Goal: among 9 films with (10-10) faces, find one whose ionisation energy is 4.855 eV within 0.050 eV. Method: PBE calculations in PySCF 2.15.1, one candidate after another.

From earlier calculations, the band gap of every candidate is already known:

| candidate | crystal structure | film | band gap (eV) |
|---|---|---|---|
| In2AsN(10-10) | – | 8 Å, N at the surface | 0.2 |
| Cd2TeSe(10-10) | – | 8 Å, Te at the surface | 1.0 |
| CdSe(10-10) | – | 8 Å, Se at the surface | 1.4 |
| In2SbAs(10-10) | – | 8 Å, Sb at the surface | 0.3 |
| InAs(10-10) | – | 8 Å, As at the surface | 0.8 |
| In2AsP(10-10) | – | 8 Å, P at the surface | 1.0 |
| CsTlI2(10-10) | P-3m1 | 4.5 Å | 2.8 |
| Cd2SeS(10-10) | – | 8 Å, S at the surface | 1.5 |
| K3I2Br(10-10) | P-3m1 | 12.9 Å | 2.5 |

For films with (10-10) faces, earlier results give a useful rule: when the band gap is larger, the ionisation energy is mostly higher too. The choice below follows this rule. We start with In2AsN(10-10), which gives 4.725 eV. Too low. Following the rule of thumb, we pick In2SbAs(10-10), with a larger band gap of 0.3 eV. The result is 4.210 eV. For In2SbAs(10-10), the value went the wrong way, contrary to the rule of thumb. This shows that the band gap is not the only factor. We continue. To raise the result, we choose a larger band gap. The candidate Cd2SeS(10-10) (1.5 eV) gives 6.002 eV. Linear estimate: a band gap of about 0.7 eV. Nearest candidate left: InAs(10-10), with 0.8 eV. Result: 4.839 eV. The result lies within the tolerance around the target, which makes this crystal the answer to the search.